Required pressure for a given lattice parameter c of SnPb2Se3 (I4/mmm)

Goal: find the pressure that brings the lattice parameter c of SnPb2Se3 (I4/mmm) to 18.3451 Å within 0.0200 Å, using PBE calculations in GPAW 26.7.0. For this check, calculations are possible at 0, 1, 2 and 4 GPa only, and I cannot add intermediate settings.

My first setting was 0 GPa, which gives 18.4702 Å. The value so far is too high. Since pressure usually shortens the lattice parameters, I moved to 1 GPa, which gave 18.3417 Å. The result is within tolerance of the target, so no further runs are needed. Total: two runs. An interpolation between the runs puts the exact value of 18.3451 Å at about 0.97 GPa.